### Tuning the density of AlIn6Sb3As4 (Imm2) by biaxial strain in the (001) plane

Which biaxial strain in the (001) plane gives AlIn6Sb3As4 (Imm2) a density of 5.40 g/cm³, within 0.01 g/cm³? This is determined with PBE+D3(BJ) in CP2K 2026.2. Runs are possible only at the following settings: -1, -0.5, 0, +0.5 and +1 %.

Starting at 0 % gives 5.35 g/cm³.

The value so far is too low. Since stretching a crystal usually lowers its density, the next run uses −1 %, which gives 5.40 g/cm³. That is close enough to the target, so the search stops here.